Goal: a mean nearest-neighbour distance of 2.428 Å ± 0.003 Å among 10 crystals of space group Imm2 that contain phosphorus. Candidates are calculated one by one (PET-MAD-S 1.6, UPET).

The mean atomic mass, already known, is listed for each candidate:

| candidate | mean atomic mass (u) |
|---|---|
| Al2InAsP2 | 50.9 |
| AlIn2P3 | 58.3 |
| Ga3AsP2 | 57.7 |
| Al2GaP3 | 36.1 |
| Al2Ga3As2P3 | 50.6 |
| Al3AsP2 | 36.3 |
| AlB2PN2 | 17.9 |
| Ga2SbAsP2 | 66.3 |
| In3AsP2 | 80.2 |
| Al3SbP2 | 44.1 |

In earlier results for crystals of space group Imm2 that contain phosphorus, mean atomic masses and mean nearest-neighbour distances mostly rise together, a higher mean atomic mass going with a larger mean nearest-neighbour distance. This guides the choice.

For Al2Ga3As2P3, tried first, the mean nearest-neighbour distance comes out at 2.389 Å. Too low, hence Al2InAsP2, with mean atomic mass 50.9 u, which is higher. It gives 2.428 Å. The result meets 2.428 Å within the tolerance, and this crystal is the one looked for.